In this example we ask at which pressure the lattice parameter c of LaSc2AlO6 (R3) reaches 14.154 Å, within 0.020 Å. We answer the question with calculations using MACE-MPA-0 in MACE 0.3.16. It should be kept in mind that runs are possible at 0, 3, 6, 9 and 12 GPa and at no other settings.

At 0 GPa, the calculated value is 14.510 Å. The value so far is too high. We know that pressure usually shortens the lattice parameters, so the next setting to try is 6 GPa. It gives 14.267 Å. A straight line through the last two results reaches the target at about 8.8 GPa. The nearest available setting is 9 GPa, which gives 14.167 Å. This is within the tolerance of the target, so the search ends here after three runs.